### Step by step: choosing the biaxial strain in the (10-10) plane for a wanted band gap in GaAlN2 (P3m1)

In this example, the question is at which biaxial strain in the (10-10) plane the band gap of GaAlN2 (P3m1) reaches 4.31 eV, within 0.01 eV. To answer it, we run calculations with GLLB-SC in GPAW. For the geometry, the structures were taken as relaxed earlier with PBE. In this tutorial, the only settings we can run are -2.4, -1.6, -0.8 and 0 %.

Our first try is at 0 %, and it gives 4.16 eV.

The first run already used a setting at the end of the range, and its value came out too low. That leaves only the settings on one side of it, so the next run uses -1.6 %. It gives 4.31 eV.

We are now within the tolerance, which ends the search after two runs.